The task is to find the share of Se replaced by S at which GaCuSe2 (I-42d) has a lattice parameter a of 5.5080 Å, within 0.0100 Å. The calculations are carried out with HSE06 in the unnamed code. Calculations can only be run at the following settings: 0, 25, 50, 75 and 100 %.

At 0 %, the first calculation gives 5.6500 Å.

At the extreme setting the value is too high. With no setting further out to try, the search has to continue on the opposite side, and 25 % is the next candidate. Its result is 5.5779 Å.

A straight line through the last two runs reaches the target at about 49 %. The nearest available setting is 50 %, which gives 5.5081 Å.

This is within the tolerance, so the search stops here.